### Pressure and the volume per atom of TaSi (P6_3/mmc)

The task is to find the pressure at which the volume per atom of TaSi (P6_3/mmc) reaches 21.007 Å³, within 0.040 Å³. optB88-vdW calculations in SIESTA 5.4.2 provide the answer. We can run calculations only at 0, 1.5, 3 and 4.5 GPa.

The search begins at 4.5 GPa, which gives 20.289 Å³. The current result is too low, and pressure lowers the volume per atom. The search therefore tries 3 GPa next and obtains 20.516 Å³. The linear estimate from the last two runs puts the target near -0.2 GPa. We run the closest setting, 0 GPa, and get 21.002 Å³. This lies within the tolerance around the target of 21.007 Å³, so the search stops after three runs.